### Films that contain tellurium with a given electron affinity

Among 11 films that contain tellurium, one with an electron affinity of 3.940 eV within 0.020 eV is sought. PBE calculations in VASP 6.6.1 treat one candidate at a time. Before these calculations, all structures had been relaxed with LDA. The following values of band gap come from earlier calculations on the candidates.

```
candidate	crystal structure	film	band gap (eV)
SnPb2TeSe2(110)	I4/mmm	9.2 Å	0.3
ZnHg4Te5(100)	Imm2	4.5 Å	1.5
InTlTe2(101)	I4/mcm	8.1 Å	0.8
MgSnTeS(11-20)	R3m	18.3 Å	0.5
Pb2TeSe(11-20)	R-3m	4.4 Å	1.3
Cs2TeCl6(111)	Fm-3m	11.6 Å	2.5
Ge5Te4S(010)	Cm	4.1 Å	0.5
Ge2SnTe2Se(11-20)	P3m1	6.2 Å	0.3
InCuTe2(110)	I-42d	4.3 Å	1.0
PbTe(110)	rock salt	18.1 Å	0.6
Pb3TeSeS(11-20)	P3m1	8.6 Å	1.0
```

Earlier results for films that contain tellurium show that those with a larger band gap mostly have a smaller electron affinity. This trend guides the choice of candidates, and it applies only to films that contain tellurium.

1. The search begins with InCuTe2(110), whose electron affinity comes out at 3.731 eV.
2. Below target, so a smaller band gap is needed. Ge5Te4S(010), at 0.5 eV, gives 3.942 eV.

This crystal is the one sought, and the search ends after two runs.